Finding the biaxial strain in the (0001) plane that sets the volume per atom of MgZn4O5 (R-3m)

The task is to find the biaxial strain in the (0001) plane at which MgZn4O5 (R-3m) has a volume per atom of 9.61 Å³, within 0.01 Å³. Each trial is a PBEsol calculation in VASP. We are restricted to the settings -1.5, -1, -0.5 and 0 %, since runs are possible at these and at no others.

We begin at 0 % and obtain 9.67 Å³. It is known that stretching a crystal usually gives it more volume. With the present result too high, that points us towards -0.5 %, and the calculation there gives 9.61 Å³. This is within the tolerance, so the search stops here.